For Sc2Sb2Te3Se3 (Pm) I wanted the pressure at which the band gap reaches 0.33 eV, within 0.01 eV. I searched for it with r2SCAN+D3(BJ) calculations in GPAW. Runs can be done at 0, 1, 2 and 4 GPa and at no other setting.

The first run, at 0 GPa, gave 0.50 eV. Starting from the extreme setting gave a result above the target, so there was only one direction left to go. I moved to 1 GPa, and the result was 0.45 eV. A linear estimate from the last two runs points to about 3.4 GPa. I used 4 GPa, the closest available setting, and it gave 0.34 eV. Since this lies within the tolerance, no further runs were needed. The search took three runs in total.